**Finding the strain along [100] under uniaxial stress at which Al2CuRu (Cmme) reaches a target volume per atom**

Calculations with vdW-DF-C09 in SIESTA are used to locate the strain along [100] under uniaxial stress at which Al2CuRu (Cmme) has a volume per atom of 13.19 Å³, within 0.02 Å³. Calculations are available only at -2.4, -1.2, 0, +1.2 and +2.4 %.

The first run, at 0 %, gives 13.28 Å³.

So far the value is too high. It is known that stretching a crystal usually gives it more volume. The next run accordingly used -1.2 % and obtained 13.19 Å³.

This lies within the tolerance, and the search ends after two runs.